**Matching a wanted substitution energy within a set of arsenic-doped crystals that contain sulfur**

The task is to find, among 8 arsenic-doped crystals that contain sulfur, a crystal with a substitution energy of 1.67 eV, within 0.05 eV. We calculate the substitution energy for one candidate after another, with r2SCAN+D3(BJ) in VASP.

From earlier calculations, the distance to the site's neighbours of each candidate is already known. The values are listed below.

| candidate | crystal structure | defect | mean distance to neighbours (Å) |
|---|---|---|---|
| ZrHf2S6 | P-3m1 | As-doped, cell of 36 atoms | 2.6945 |
| NbMoSe3S | P3m1 | As-doped, cell of 36 atoms | 2.5485 |
| Mo2TeSe2S | P3m1 | As-doped, cell of 36 atoms | 2.5598 |
| W4SeS7 | P3m1 | As-doped, cell of 36 atoms | 2.5316 |
| W2Te2SeS | P3m1 | As-doped, cell of 24 atoms | 2.5486 |
| Hf2Se3S | P-3m1 | As-doped, cell of 36 atoms | 2.6362 |
| TaWSeS3 | P3m1 | As-doped, cell of 24 atoms | 2.5259 |
| ZrPtSe2S2 | P3m1 | As-doped, cell of 24 atoms | 2.6676 |

In earlier results for arsenic-doped crystals that contain sulfur, crystals whose distance to the site's neighbours is larger mostly have a substitution energy that is higher. This gives us a reasonable order in which to try the candidates.

The calculation for As-doped NbMoSe3S comes first and gives 2.22 eV. That lies above the target, so we look for a smaller distance to the site's neighbours. The choice is As-doped TaWSeS3, whose distance to the site's neighbours is 2.5259 Å, and the result is 1.65 eV. This is close enough to the target, so we have found the crystal in question.